At what biaxial strain in the (001) plane does the density of EuPdPtAs2 (P4/nmm) come to 9.84 g/cm³, within 0.02 g/cm³? Calculations with PBE in VASP will settle this. It is worth stating the constraint explicitly: the only settings available for runs are -3, -1.5, 0, +1.5 and +3 %.

The first calculation is done at 0 %. It gives 10.06 g/cm³. The value so far is too high. Since stretching a crystal usually lowers its density, the next setting should lie on the side this indicates, and so we take +3 %, which gives 9.83 g/cm³. That meets the tolerance, and we can stop after two runs.